Screening aluminium-doped crystals that contain cobalt for a target change in volume per atom

We search 9 aluminium-doped crystals that contain cobalt for a change in volume per atom of 1.10 %, allowing a deviation of 0.09 %. The calculations, one candidate at a time, use SevenNet-l3i5 in SevenNet 0.13.0.

The table below lists the distance to the site's neighbours of every candidate, taken from earlier calculations.

```
candidate   crystal structure                                                                defect  mean distance to neighbours (Å)
V3Co                    Pm-3n                                            Al-doped, cell of 32 atoms                            2.644
CoSi2                    R-3m  Al-doped, −2.25% biaxial strain in the (111) plane, cell of 24 atoms                            2.484
CoNiC2O6                  R-3                                            Al-doped, cell of 40 atoms                            1.955
FeCo3Ni3Pt              P-4m2                                            Al-doped, cell of 32 atoms                            2.601
FeCo2Ge               Heusler                                            Al-doped, cell of 32 atoms                            2.478
FeCoNi                   I4mm                                            Al-doped, cell of 27 atoms                            2.530
MgCoGeO4                 Imma                                            Al-doped, cell of 28 atoms                            1.952
CoNiSi4                  R-3m                                            Al-doped, cell of 24 atoms                            2.554
Fe2CoNi5                 Pmmm                                            Al-doped, cell of 32 atoms                            2.522
```

Among aluminium-doped crystals that contain cobalt, earlier results show that the change in volume per atom is mostly larger when the distance to the site's neighbours is larger, which gives us a sensible order in which to test the candidates.

The calculation for Al-doped CoNiSi4, our first candidate, yields 0.81 %.

Too low. A crystal with a larger distance to the site's neighbours should bring us closer, so we try Al-doped FeCo3Ni3Pt with 2.601 Å, which gives 0.79 %.

The result for Al-doped FeCo3Ni3Pt moved away from the target, against the rule of thumb, so the distance to the site's neighbours is not all that counts. We continue the search. Because the value is below the target, we look for a larger distance to the site's neighbours and take Al-doped V3Co (2.644 Å). Its result is 1.11 %.

The search among the crystals is complete, since this one meets the target of 1.10 %.